**On the shear strain between [110] and [001] required for a chosen mean nearest-neighbour distance in BP (zinc blende)**

For BP (zinc blende), the mean nearest-neighbour distance is to be brought to 1.9234 Å, within 0.0020 Å, by varying the shear strain between [110] and [001]. Calculations with PBEsol+D3(BJ) in Quantum ESPRESSO supply the values. Calculations are available only at 0, +1.5, +3 and +4.5 %.

The search begins at 0 %, which gives 1.9437 Å. A value too high at the extreme setting leaves settings on one side only. Of these, +1.5 % comes next. Its result is 1.9356 Å. The target has not yet been reached in this direction, so +4.5 %, further along, is tried next and gives 1.9197 Å. The target lies between the results at +1.5 % and +4.5 %. The next run, at +3 %, gives 1.9276 Å. The results for +3 % and +4.5 %, two neighbouring settings, enclose the target of 1.9234 Å, yet neither is within the tolerance. No setting is found. The best available is +4.5 %, with 1.9197 Å. Linear interpolation between the two suggests about +3.8 %.